### Matching a wanted minimum direct gap within a set of crystals that contain tin

Which of 9 crystals that contain tin has a minimum direct gap of 1.02 eV, within 0.10 eV? The minimum direct gap is calculated for one candidate at a time with PBE in CP2K. Earlier calculations provide the mean nearest-neighbour distance for every candidate, as given in the following table.

```
candidate           mean nearest-neighbour distance (Å)
TiSi2SnO8 (P3)                                    1.713
BaSrSnPbO6 (I-4)                                  2.236
ZnSnTeSe (R3m)                                    2.744
HfSnPb2O6 (Amm2)                                  2.150
TiSnO4 (F-43m)                                    1.833
K2SnPbBr6 (P4/mmm)                                3.202
Ca2SnS4 (Ama2)                                    2.543
Si5Ge6Sn (C2)                                     2.447
GeSnO4 (P2/c)                                     1.936
```

Earlier results for crystals that contain tin show that those with a larger mean nearest-neighbour distance mostly have a smaller minimum direct gap. This relation guides the choice of the next candidate.

1. The first result, for BaSrSnPbO6, is 0.47 eV.
2. The result is too low, so a crystal with a smaller mean nearest-neighbour distance is taken next: GeSnO4, with a mean nearest-neighbour distance of 1.936 Å. It gives 1.01 eV.

This candidate satisfies the target within the tolerance, which completes the search after two runs.